# Finding the biaxial strain in the (0001) plane that gives Cd2GeSnO6 (R3) the wanted band gap

Question: at which biaxial strain in the (0001) plane does Cd2GeSnO6 (R3) reach a band gap of 0.50 eV, to within 0.01 eV? The answer comes from PBE calculations run in VASP 6.6.1. Keep in mind that results exist only at -1, -0.5, 0, +0.5 and +1 %.

The first run, at +0.5 %, gives 0.55 eV.
The target is lower than that, but one point isn't enough to know which way to go. A run at +1 % gives 0.51 eV.
That counts as a match for the target, and the search ends here after two runs.